Runs with PBE in SIESTA 5.4.2 are used to determine the biaxial strain in the (100) plane at which VPt2 (Immm) has a volume per atom of 14.96 Å³, within 0.04 Å³. Runs can be carried out at -1.2, 0, +1.2 and +2.4 %, and nowhere in between.

The initial calculation, at 0 %, returns 14.70 Å³.

At this stage the result is too low. It is known that stretching a crystal usually gives it more volume, so the search moved to +1.2 %, which gave 14.95 Å³. This meets the target within the tolerance, so the search is complete after two runs.